### Exercise: tuning the band gap of O (C2/m) through the pressure

Our target is a band gap of 0.986 eV for O (C2/m), with a tolerance of 0.020 eV. The quantity to vary is the pressure. Calculations are done with LDA in GPAW 26.7.0. The crystal structures were relaxed beforehand with r2SCAN+D3(BJ). Only the settings 0, 1.5, 3, 4.5 and 6 GPa are available for the calculations.

Start with a run at 0 GPa. This gives 1.123 eV.
The first setting lies at the end of the range. Its value is too high. So the search continues on the one side that is left, with 3 GPa. This gives 0.883 eV.
A linear estimate from the last two runs gives about 1.7 GPa. The nearest setting we can use is 1.5 GPa. There the value is 0.996 eV.
That is close enough to 0.986 eV. No further run is needed.